The following runs, performed with r2SCAN+rVV10 in VASP 6.6.1, seek the biaxial strain in the (0001) plane that brings the mean nearest-neighbour distance of BN (P-6m2) to 1.4736 Å, with a tolerance of 0.0020 Å. Calculations are available only at the following settings: -1, 0, +1 and +2 %.

The initial setting is 0 %, and the corresponding result is 1.4445 Å.

So far the result is too low. It is known that stretching a crystal usually moves its atoms apart. The search therefore moves to +2 %, which yields 1.4734 Å.

This value meets the target of 1.4736 Å within the tolerance, which concludes the search.